At which biaxial strain in its plane does the mean nearest-neighbour distance of NbSe2 (single layer) come to 2.6294 Å, within 0.0020 Å? The question is addressed by calculations with SCAN, carried out in GPAW 26.7.0. Calculations are available only at 0, +1.2, +2.4 and +3.6 %, so the question can be answered only for these settings.

The first run, at 0 %, gives 2.5979 Å. As the result is too low and stretching a crystal usually moves its atoms apart, the search moves to +2.4 %. That run gives 2.6194 Å.

A straight line through the last two runs reaches the target at about +3.5 %. The nearest available setting is +3.6 %, which gives 2.6305 Å. The result is close enough to the target value of 2.6294 Å, so the search ends after three runs.